The biaxial strain in the (001) plane is sought at which ZnCd4Te5 (Imm2) has a volume per atom of 33.17 Å³, within 0.02 Å³, using calculations with CHGNet 0.3.0+D3(BJ) in the chgnet package. No settings other than -4.5, -3, -1.5 and 0 % were accessible to the calculations.

The first run, at 0 %, gives 33.23 Å³. The value so far is too high. Since stretching a crystal usually gives it more volume, the next setting is -1.5 %, which gives 33.22 Å³. The target lies further on, and the run at -3 % yields 33.11 Å³. Neither -3 % nor -1.5 %, adjacent among the available settings, gives a result within the tolerance, although the target of 33.17 Å³ lies between them. The better of the two is -1.5 %, with 33.22 Å³. A straight line through both results meets the target at roughly -2.2 %.

All runs are collected in the table below, in chronological order.

| strain (%) | volume per atom (Å³) |
|---|---|
| 0 | 33.23 |
| -1.5 | 33.22 |
| -3 | 33.11 |